Using LDA in CP2K 2026.2, we look for the biaxial strain in the (0001) plane that brings the density of GaAlP2 (R3m) to 3.381 g/cm³, within 0.009 g/cm³. We treat the settings as a discrete list: -3.6, -2.4, -1.2 and 0 %. A run at any value outside this list is not possible.

We start with 0 % and obtain 3.316 g/cm³.

The last value is too low, and stretching a crystal usually lowers its density. So we step to -1.2 %, where the calculation returns 3.377 g/cm³.

This result meets the target within the tolerance, and the search ends.